Using PBE0@PBE in GPAW, the ionisation energy was calculated for one candidate at a time, to find which of 13 sheets that contain tin reaches 6.76 eV, within 0.10 eV. Structures were relaxed with rev-vdW-DF2 first, and the properties were then calculated on those fixed structures with a different method.

Earlier calculations give the following values of band gap for the candidates.

| candidate | form | band gap (eV) |
|---|---|---|
| ZrSnF6 | single layer | 7.1 |
| GeSnO2 | single layer | 3.2 |
| Sn2BiSb3Te8 | 2 layers | 1.1 |
| SnSe | 2 layers | 1.9 |
| PtSn3Se8 | single layer | 2.2 |
| SnPbO2 | 4 layers | 2.1 |
| GeSnBi4Te8 | single layer | 1.6 |
| SnPbBr4 | 2 layers | 3.7 |
| PtSnS4 | 2 layers | 2.5 |
| GeSnTe2 | single layer | 1.7 |
| GeSnSeS | 2 layers | 1.9 |
| BaSnF4 | single layer | 5.9 |
| SnPS3 | 2 layers | 2.9 |

Earlier results for sheets that contain tin show that those with a larger band gap mostly have a higher ionisation energy. This guides the choice of the next candidate.

A first calculation for PtSnS4 yields an ionisation energy of 7.01 eV. Above the target, so the search turns to a smaller band gap. For SnPbO2, with a band gap of 2.1 eV, the result is 5.49 eV. Drawing a straight line through the two most recent results gives a band gap of roughly 2.4 eV. Among those left, PtSn3Se8 (2.2 eV) is nearest, and its result is 6.67 eV. So this is the crystal we were after, and no further candidates need checking.